At which strain along [100] under uniaxial stress does the volume per atom of Na3Bi2 (C2/c) reach 29.84 Å³, within 0.03 Å³? Calculations with PBEsol in VASP answer this. Runs are possible only at -2.4, -1.2, 0, +1.2 and +2.4 %.

With −1.2 % as the starting point, the value is 29.70 Å³. Next is +1.2 %, chosen because stretching a crystal usually gives it more volume and the value so far is too low. It gives 29.99 Å³.

Following a straight line through the last two runs leads to about 0.0 %. At 0 %, nearest to that, the result is 29.85 Å³. This falls within the tolerance, so the search for 29.84 Å³ ends with three runs.